### Search over pressure for a target lattice parameter a in BaSrNb2O6 (P4/mmm)

Goal: find the pressure at which the lattice parameter a of BaSrNb2O6 (P4/mmm) reaches 3.9911 Å, within 0.0060 Å. We run SevenNet-0 calculations in SevenNet 0.13.0. We can run the calculations only at 0, 5, 10 and 20 GPa.

At 5 GPa the calculation returns 4.0844 Å.
The current value is too high. Because pressure usually shortens the lattice parameters, the search continues with 20 GPa and gets 3.9940 Å.
That is within the tolerance. The search takes two runs in total.